Our question concerns TiTaAl6 (P4/mmm): for which biaxial strain in the (001) plane is its strain normal to the plane equal to 0.366 %, within a tolerance of 0.040 %? We answer it by calculation, using GPAW with PBE. It should be kept in mind that runs are possible at -1, -0.5, +0.5 and +1 % and at no other settings.

At +1 %, the calculated value is −0.395 %. The current value is too low. From physics we expect the following: a crystal that is stretched in a plane usually gets thinner across it. Following this, we continue with +0.5 % and obtain −0.195 %. If we draw a straight line through the last two runs, it meets the target at roughly −0.90 %. We therefore take the nearest available setting, −1 %, and obtain 0.391 %. Since this value is close enough to the target of 0.366 %, the search is complete. It took three runs.